The objective is a lattice parameter b of 13.4022 Å for Ca5Ga2As6 (Pbam), to within 0.0100 Å, by adjusting the pressure. Each run is a MACE-MPA-0 calculation in MACE. Only the following settings can be evaluated: 0, 0.5, 1 and 2 GPa.

At 0.5 GPa, the initial run gives 13.3408 Å. The value so far is too low. Since pressure usually shortens the lattice parameters, the next run uses 0 GPa, which gives 13.3970 Å. The result is close enough to the target, and the search stops after two runs.